# Locating the share of Mg replaced by Zn at which Mg3As2P4 (P-43m) attains a given density

Using VASP with r2SCAN, we determine the share of Mg replaced by Zn at which the density of Mg3As2P4 (P-43m) comes to 3.3 g/cm³, allowing a tolerance of 0.1 g/cm³. Runs are limited to 0, 33.3, 66.7 and 100 %, and no intermediate settings are available.

At 0 %, the starting point, the result is 2.9 g/cm³. At the extreme setting used first, the value was too low. Settings on one side are therefore the only ones left, and 66.7 % was tried next. It gave 3.8 g/cm³.

A linear estimate from the last two results places the target near 30 %. We therefore run at 33.3 %, the closest available setting, and obtain 3.3 g/cm³. With this, the target of 3.3 g/cm³ is met within the tolerance, and the search stops here.